The question now is at which biaxial strain in the (100) plane the density of VCrO4 (P-42_1m) reaches 4.585 g/cm³, to within 0.009 g/cm³. I answer it with PET-OMat-S calculations in UPET 0.3.1. The runs I have available cover -2.4, -1.2, 0, +1.2 and +2.4 % and nothing in between.

My first calculation is at +2.4 %. It gives 4.405 g/cm³. The current result is too low. I use the fact that stretching a crystal usually lowers its density, so +1.2 % is the natural next step. It gives 4.446 g/cm³. If the value changed linearly, the target would be reached at about -2.9 %. The closest available setting is -2.4 %. It gives 4.581 g/cm³. That is within the tolerance, so I stop here.

All the runs I went through are set out below in the order in which they were done.

```
strain (%)	density (g/cm³)
2.4	4.405
1.2	4.446
-2.4	4.581
```